Calculations with HSE06 in the unnamed code are used to identify which of 12 crystals that contain vanadium has a transverse speed of sound of 2.2 km/s, to within 0.1 km/s. They are done one candidate at a time. The following table gives the volume per atom of the candidates, as obtained in earlier calculations.

```
candidate	structure	volume per atom (Å³)
V3MoN4	P-6m2	8.68
Ta2VN3	R32	9.97
VMoSi4	C2/m	12.85
V3WSi2	Fmm2	13.32
VMo3	Immm	14.77
VMoSi2Ge2	Aem2	13.70
ZrTaV4	Pmma	15.56
VPt2	Immm	14.23
HfVSn2O8	Immm	11.59
VMoGe4	Cmme	14.56
VMo2N3	R32	9.35
VPdPt	Pmmm	14.08
```

Earlier results for crystals that contain vanadium show that those with a larger volume per atom mostly have a lower transverse speed of sound. This guides the choice of the next candidate.

The calculation for VPdPt, the first candidate, yields 2.7 km/s. Too high. We move to a larger volume per atom and take VMo3, whose volume per atom is 14.77 Å³. The result is 3.5 km/s. For VMo3, the value moved away from the target, contrary to the rule of thumb. Evidently the volume per atom does not decide the outcome alone, and the search goes on. Since the value lies above the target, ZrTaV4 follows, with its larger volume per atom of 15.56 Å³. It yields 2.2 km/s. This agrees with the target of 2.2 km/s within the tolerance, which identifies the crystal sought after three runs.